The goal is a mean nearest-neighbour distance of 1.9038 Å for MgTiO3 (C2/m), within 0.0010 Å. We vary the biaxial strain in the (001) plane and calculate each setting with PBEsol in the unnamed plane-wave code. The workflow accepts only 0, +1.5, +3 and +4.5 % as settings, so the answer has to come from this list.

We start at 0 % and get 1.8940 Å. With the value too low, we turn to +1.5 %, because stretching a crystal usually moves its atoms apart. This run gives 1.9007 Å.

The last step goes the right way but not far enough, so we continue to +4.5 %. It gives 1.9099 Å. Fitting a straight line to the last two runs puts the target near +2.5 %. We take +3 %, the closest setting, which yields 1.9056 Å. We find no setting that hits 1.9038 Å. The results for +1.5 % and +3 % sit on either side of it, both outside the tolerance. Of the two, +3 % is closer, with 1.9056 Å. A straight line through both results crosses 1.9038 Å near +2.4 %.